Finding the biaxial strain in the (0001) plane at which GaBSbAs (R3m) has a given minimum direct gap

Exercise: at which biaxial strain in the (0001) plane does the minimum direct gap of GaBSbAs (R3m) reach 0.651 eV, within 0.020 eV? We answer this with calculations using PBEsol in Quantum ESPRESSO 7.5. The allowed settings are 0, +0.8, +1.6 and +2.4 %. We cannot run a calculation at any other setting.

We start at 0 %. The result is 0.795 eV. Step 2. The value from the first run is too high. That run used an end setting, so all remaining settings lie on one side of it. We take +0.8 % next. The result is 0.705 eV. By a linear estimate, the target is reached at about +1.28 %. We take +1.6 %, the nearest setting. The run gives 0.615 eV. The settings +0.8 % and +1.6 % are neighbours. The target 0.651 eV lies between their results, but neither result is within the tolerance. The closest is +1.6 %, with 0.615 eV. A straight line between the two results reaches the target at about +1.28 %.